The target was a volume per atom of 10.84 Å³, within 0.04 Å³, for Cu (fcc), to be reached by choosing the pressure. The calculations were done with PBEsol in the unnamed code. Runs were possible only at 0, 4, 8, 12 and 16 GPa.

At 0 GPa, the first result was 11.31 Å³. The last value was too high. The next setting, 8 GPa, was taken from the side indicated by the fact that pressure lowers the volume per atom, and the run gave 10.83 Å³.

That value was close enough to 10.84 Å³, and the search stopped there, having taken two runs. Interpolated between the runs, the setting for exactly 10.84 Å³ was about 7.83 GPa.